Setting the change in volume per atom of MoSeS (R3m) by pressure

We want the pressure at which MoSeS (R3m) has a change in volume per atom of -3.3 %, give or take 0.2 %. I used LDA in CP2K to find it. The settings available to me are 1, 2, 3 and 4 GPa, and nothing in between.

Starting at 3 GPa, I got -4.7 %. That is too low. One run doesn't show which way to go, so I made a second one at 4 GPa. It gives -5.8 %.

A linear estimate through the last two runs points to about 1.7 GPa. 2 GPa is the nearest setting available, and it gives -3.4 %. This one is within the tolerance. The search is finished.